**Search over strain along [0001] under uniaxial stress for a target mean nearest-neighbour distance of SiC (wurtzite)**

Runs with r2SCAN in GPAW were carried out on SiC (wurtzite) to find the strain along [0001] under uniaxial stress that gives a mean nearest-neighbour distance of 1.8900 Å, within 0.0010 Å. Calculations can be carried out only at the following settings: -3, -1.5, 0, +1.5 and +3 %.

A first run was made at 0 %, giving 1.8868 Å. The value obtained so far is too low. Since stretching a crystal usually moves its atoms apart, the next run is made with +1.5 %, which gives 1.8904 Å. The tolerance is met, so the search is ended here. Interpolation between the runs places the exact value of 1.8900 Å at about +1.33 %.